The question is which of 10 crystals that contain antimony has an isotopically pure lattice thermal conductivity at 300 K of 19.79 W/(m K), within 0.90 W/(m K). The isotopically pure lattice thermal conductivity at 300 K is calculated with r2SCAN in the unnamed plane-wave code, one candidate at a time. Below is the mean atomic mass of each candidate, known before the search.

```
candidate          mean atomic mass (u)
Ga6Sb2AsP3 (P3m1)                 69.14
Al3GaInSb5 (R3m)                  87.43
Al7Sb6As (R3m)                    71.03
In4SbAsP2 (I-42m)                 89.74
Ga7Sb3As4 (R3m)                   82.36
Al5Sb4As (R3m)                    69.69
AlGa2InSb4 (P3m1)                 96.04
Al7Sb2As4P (R3m)                  54.50
GaSb (R-3m)                       95.74
In2SbAs (Pmn2_1)                 106.58
```

Among crystals that contain antimony, a higher mean atomic mass usually goes with a lower isotopically pure lattice thermal conductivity at 300 K. The search uses this to pick the next candidate. The first crystal tried is In4SbAsP2, with an isotopically pure lattice thermal conductivity at 300 K of 17.08 W/(m K). The result is below the target. The next candidate should have a lower mean atomic mass. That is Al3GaInSb5, at 87.43 u, which gives 19.25 W/(m K). This crystal is the one that was searched for.